Which of 11 films with (010) faces has an electron affinity of 3.917 eV, within 0.100 eV? The electron affinity is calculated for one candidate at a time, with HISS in the unnamed plane-wave code. Before the calculations, all structures were relaxed with HSE06.

For each candidate, the band gap was calculated earlier. These values appear below.

| candidate | crystal structure | film | band gap (eV) |
|---|---|---|---|
| Sc2TeS2(010) | Immm | 7.6 Å | 2.4 |
| CdSiN2(010) | Pna2_1 | 16.7 Å | 3.4 |
| CaO2(010) | C2/c | 3.5 Å | 5.4 |
| Pb7Se2S5(010) | C2/m | 8.5 Å | 1.2 |
| Mg2CdSeS2(010) | Cmc2_1 | 3.6 Å | 4.4 |
| SrS3(010) | Aea2 | 8.1 Å | 3.1 |
| Ga2In2Te5S(010) | Cm | 8.3 Å | 2.3 |
| SrCa4O5(010) | C2/m | 3.4 Å | 3.9 |
| Ba3MoO6(010) | C2/m | 6.0 Å | 4.1 |
| Ag2GeTeS2(010) | Imm2 | 17.8 Å | 1.5 |
| Ba2ZnAsN(010) | P2_1/m | 4.1 Å | 1.5 |

The search was guided by earlier results for films with (010) faces. In these, the electron affinity is mostly smaller where the band gap is larger.

The first calculation, for CdSiN2(010), gives 3.244 eV.

This falls short of the target. Ga2In2Te5S(010) is chosen next, since its band gap of 2.3 eV is smaller. The result is 3.847 eV.

The crystal meets the condition. The search took two runs.